To determine the share of Se replaced by Te that gives Sn4Se3S5 (single layer) a mean nearest-neighbour distance of 2.6474 Å (within 0.0030 Å), I performed calculations with PBE in GPAW 26.7.0. The available data are limited to the settings 0, 33.3, 66.7 and 100 %.

At 100 %, the starting point, the result is 2.6875 Å. I began at one end of the range of settings, and the result there was too high. All remaining candidates lie on the opposite side, so the second run uses 33.3 %. It gives 2.6491 Å. With this result inside the tolerance, no further runs are needed. The search took two runs.